We search for the pressure that brings the density of Na3Ag2 (P4/mmm) to 4.30 g/cm³. The tolerance is 0.03 g/cm³. All runs use PBEsol in VASP. Runs are possible only at 0, 1, 2 and 4 GPa.

The search begins with a run at 0 GPa, which gives 3.94 g/cm³.

So far the result is too low. Since pressure raises the density, the next run uses 2 GPa. The result is 4.32 g/cm³. That is within the tolerance. The search ends at 2 GPa, with 4.32 g/cm³, after two runs.